## Which of the crystals that contain silicon has the wanted mean nearest-neighbour distance

A mean nearest-neighbour distance of 2.36 Å, within 0.03 Å, is wanted from one of 10 crystals that contain silicon. Calculations with LDA in SIESTA 5.4.2 test the candidates one after another. The mean atomic mass is already known for each candidate.

\begin{tabular}{lrr}
\hline
candidate & structure & mean atomic mass (u) \\
\hline
TiSiC2 & R3m & 25.0 \\
Ti3NbSi8 & C222 & 38.4 \\
PtSi & rock salt & 111.6 \\
HfSi2SnO8 & I-4m2 & 40.1 \\
Si3CO8 & C2/m & 18.7 \\
ZrHfV2Si2Ge2 & Pmm2 & 71.6 \\
WSiGe2O8 & Cmm2 & 40.4 \\
TiSi2GeO8 & P3m1 & 25.4 \\
ZrTi3Si4 & Pm & 43.4 \\
Si3Ge2SnC2 & Cm & 46.5 \\
\hline
\end{tabular}

Earlier results on crystals that contain silicon show mean atomic mass and mean nearest-neighbour distance rising together in most cases. So a higher mean atomic mass points to a larger mean nearest-neighbour distance. We start with WSiGe2O8, which gives 1.85 Å. The result falls short of the target, so a higher mean atomic mass is needed. ZrHfV2Si2Ge2 has 71.6 u and gives 2.62 Å. That is too high. So we take a crystal with a lower mean atomic mass: Si3Ge2SnC2, at 46.5 u. It gives 2.07 Å. The search stopped after three runs without a match. The guiding rule and the results place the wanted mean atomic mass between 46.5 u and 71.6 u. No untried crystal lies in this interval. The closest value, 2.62 Å, belonged to ZrHfV2Si2Ge2.